The goal is a mean nearest-neighbour distance of 2.4518 Å for SiGe13 (R3m), within 0.0030 Å. We change the biaxial strain in the (10-10) plane and calculate the mean nearest-neighbour distance with Tersoff, using LAMMPS. The available settings are -3, -1.5, 0, +1.5 and +3 %. No other values can be used.

First we calculate at 0 %. This gives 2.4373 Å. The current value is too low. Because stretching a crystal usually moves its atoms apart, the next setting is +1.5 %. This run gives 2.4458 Å. A straight line through the last two runs reaches the target at about +2.6 %. The nearest available setting is +3 %. It gives 2.4536 Å. That meets the target of 2.4518 Å. No more runs are needed.

All runs are collected in the following table, in the order in which they were made.

```
strain (%)  mean nearest-neighbour distance (Å)
0                                        2.4373
1.5                                      2.4458
3                                        2.4536
```